Which of 15 crystals that contain antimony has an elastic constant C33 of 416.3 GPa, within 20.0 GPa? Candidates are calculated one at a time with SevenNet-l3i5 in SevenNet 0.13.0.

Earlier calculations already give the mean nearest-neighbour distance of every candidate, listed below.

| candidate | structure | mean nearest-neighbour distance (Å) |
|---|---|---|
| CoNiSbAs | P3m1 | 2.4623 |
| Al2SbP | P-4m2 | 2.4952 |
| GeSb2Te2Se2 | R-3m | 2.9021 |
| Li2NbSbO6 | R-3 | 2.0058 |
| Al8SbAs3P4 | R3m | 2.4202 |
| Al2GaSbAs2 | I-4m2 | 2.5414 |
| YSbTeSe | R3m | 3.0109 |
| AuPdSnSb | P3m1 | 2.7948 |
| SrCa2Sb2 | P-3m1 | 3.2224 |
| AlCdSbSe | R3m | 2.5859 |
| GaBSbAs | R3m | 2.2378 |
| BSbO4 | I4_1/amd | 1.5917 |
| In2SbP | P-4m2 | 2.6894 |
| HfCrSb2 | P-3m1 | 2.7736 |
| Ga2In3Sb3As2 | R3m | 2.7039 |

Guiding the choice: in earlier results for crystals that contain antimony, those with a larger mean nearest-neighbour distance mostly had a lower elastic constant C33.

The search starts with HfCrSb2, whose elastic constant C33 comes out at 78.2 GPa.

Too low. Next is Li2NbSbO6, which has a smaller mean nearest-neighbour distance (2.0058 Å), giving 235.9 GPa.

Below target, so the next pick is BSbO4, whose mean nearest-neighbour distance, 1.5917 Å, is smaller. Result: 575.0 GPa.

Search closed without a result. The target was 416.3 GPa, and from the completed runs and the search rule the mean nearest-neighbour distance needed falls between 1.5917 Å and 2.0058 Å. For the candidates still untried, every mean nearest-neighbour distance lies outside that range. BSbO4's result of 575.0 GPa came closest.